### How I found the biaxial strain in the (110) plane for a chosen volume per atom in AlP (zinc blende)

At what biaxial strain in the (110) plane does AlP (zinc blende) reach a volume per atom of 20.462 Å³, within 0.040 Å³? I worked it out with WC calculations in GPAW. I can only run the calculations at -1.6, -0.8, 0, +0.8 and +1.6 %, so the answer has to come from one of those settings.

My first run was at +1.6 %, which gives 20.942 Å³. The result so far is too high, and stretching a crystal usually gives it more volume. That points to 0 %, and the run there gave 20.490 Å³. This is close enough to 20.462 Å³, so no further runs were needed.